Calculations with PET-MAD-S 1.6 in UPET are used to find the share of S replaced by Se at which Cd2TeS (P3m1) has a density of 5.32 g/cm³, within 0.01 g/cm³. Runs are restricted to 0, 25, 50, 75 and 100 %.

The first run, at 50 %, gives 5.46 g/cm³.
The value exceeds the target. Since the direction is not known from a single run, a second run is made at 75 %, giving 5.53 g/cm³.
A straight line through the last two runs reaches the target at about 0 %. The nearest available setting, 0 %, gives 5.32 g/cm³.
This lies within the tolerance of the target, and the search is stopped here.